Search over biaxial strain in its plane for CdPSe3 (single layer). Target mean nearest-neighbour distance: 2.3520 Å ± 0.0020 Å. Method PBEsol, program CP2K 2026.2. The grid of settings is fixed at 0, +1, +2 and +4 %, so every run has to use one of these.

The starting run, at 0 %, yields 2.3373 Å. Current result: too low. Because stretching a crystal usually moves its atoms apart, +1 % is the setting to try next. The run gives 2.3452 Å.

Straight-line estimate: +1.9 %. Next run at +2 %, the nearest available, returns 2.3519 Å. That meets the target of 2.3520 Å within tolerance. Search closed after three runs.